# Adjusting the pressure to set the density of ScAlGaInO6 (Cm)

For ScAlGaInO6 (Cm), the question is which pressure brings the density to 4.858 g/cm³, within 0.010 g/cm³. Runs with PBE in VASP settle it. We are restricted to the settings 0, 2.5, 5 and 7.5 GPa, since these are the only ones for which calculations can be run.

We begin at 0 GPa and obtain 4.777 g/cm³. The value so far is too low. Since pressure raises the density, the next setting lies on the side that corrects this, and it is 5 GPa. It gives 4.951 g/cm³. A linear estimate from the last two runs places the target near 2.3 GPa. We take the nearest available setting, 2.5 GPa, and obtain 4.864 g/cm³. With this result inside the tolerance, the search is complete. It took three runs.